## Ba2Na2H3F3 (P-4m2): choice of pressure for a target volume per atom

For Ba2Na2H3F3 (P-4m2), the pressure is varied until the volume per atom comes within 0.10 Å³ of 12.40 Å³. All runs use PBEsol in VASP. The settings that can be computed are 0, 3, 6 and 12 GPa.

The search starts at 6 GPa. The result there is 13.30 Å³. A value that is too high calls for a change of setting. It is known that pressure lowers the volume per atom. This points to 12 GPa. With 12 GPa, the value is 12.37 Å³. This is within tolerance. The search ends at 12 GPa, with 12.37 Å³, after two runs.